Exercise: finding a wanted product of resistivity and mean free path among crystals of space group P-3m1

Exercise: search 11 crystals of space group P-3m1 for a product of resistivity and mean free path of 9.9 ×10⁻¹⁶ Ω m². The tolerance is 0.5 ×10⁻¹⁶ Ω m². We calculate one candidate at a time with PBE in VASP. Earlier calculations provide one number per candidate, the volume per atom. The table shows them.

| candidate | volume per atom (Å³) |
|---|---|
| HfTi2CN2 | 10.6 |
| In3Pd2 | 20.7 |
| IrRu | 14.2 |
| CoAg | 14.5 |
| FeCoNi2 | 11.1 |
| In3Pt2 | 20.8 |
| Ti3CN2 | 9.8 |
| In3Ni2 | 18.3 |
| Zn2CdSb2 | 24.9 |
| Ni3AuSn2 | 15.3 |
| Sc3CuRu2 | 16.7 |

Earlier results for crystals of space group P-3m1 show a trend. Those with a larger volume per atom mostly have a larger product of resistivity and mean free path. We use this to guide the choice. The first candidate is In3Pt2. Its product of resistivity and mean free path comes out as 18.5 ×10⁻¹⁶ Ω m². That value is too high. A smaller volume per atom should help, so we try IrRu (14.2 Å³). The result is 5.3 ×10⁻¹⁶ Ω m². From the last two points, a straight line predicts a volume per atom of roughly 16.5 Å³. The nearest remaining crystal is Sc3CuRu2, with 16.7 Å³. It yields 18.8 ×10⁻¹⁶ Ω m². A straight line through the last two results puts the target at a volume per atom of about 15.1 Å³. Of the remaining crystals, Ni3AuSn2 comes nearest, with 15.3 Å³. It gives 10.7 ×10⁻¹⁶ Ω m². The linear estimate gives a volume per atom of 15.2 Å³. The best match left is CoAg, at 14.5 Å³. The calculation gives 9.6 ×10⁻¹⁶ Ω m². The value matches the target within the tolerance. This crystal is the one sought, found after five runs.